We searched 13 crystals that contain oxygen for one with a minimum direct gap of 1.952 eV, within 0.100 eV, computing the minimum direct gap of each candidate in turn with PBEsol in VASP 6.6.1.

The formation energy of every candidate is available from earlier calculations and is collected here.

| candidate | structure | formation energy (eV/atom) |
|---|---|---|
| BaCaZrHfO6 | Pmmm | -3.3624 |
| SrSc2HfO6 | R32 | -3.3308 |
| Zr2GaAuO6 | Pmm2 | -2.2106 |
| LiAu3O2 | R-3m | -0.4535 |
| NaLaSO | P4/nmm | -2.3562 |
| CaTiMoO6 | P312 | -2.7319 |
| CaHf2SnO6 | Amm2 | -3.0375 |
| MgSnO3 | cubic perovskite | -1.5727 |
| HfSiSn2O8 | Cmm2 | -2.4172 |
| KTlO | C2/m | -1.0064 |
| CaLa2TiO6 | P2_1/c | -3.4088 |
| ZnGa2In2CdO8 | Pm | -1.6583 |
| ZrHfSnPbO6 | Imm2 | -2.5846 |

Among crystals that contain oxygen, a higher formation energy has mostly gone with a smaller minimum direct gap in earlier results, and this guides which candidate to try. We started with CaHf2SnO6, which gives 2.952 eV. The result exceeds the target, so the next choice was Zr2GaAuO6, with its higher formation energy of -2.2106 eV/atom. It gives 0.591 eV. A linear estimate from the last two results points to a formation energy of about -2.6873 eV/atom. Among those left, CaTiMoO6 (-2.7319 eV/atom) is closest, with a result of 2.826 eV. A straight line through the last two results puts the target at a formation energy of about -2.5280 eV/atom. Of the remaining candidates, ZrHfSnPbO6 (-2.5846 eV/atom) comes nearest, and it gives 2.019 eV. ZrHfSnPbO6 meets the target with 2.019 eV, after four runs in total.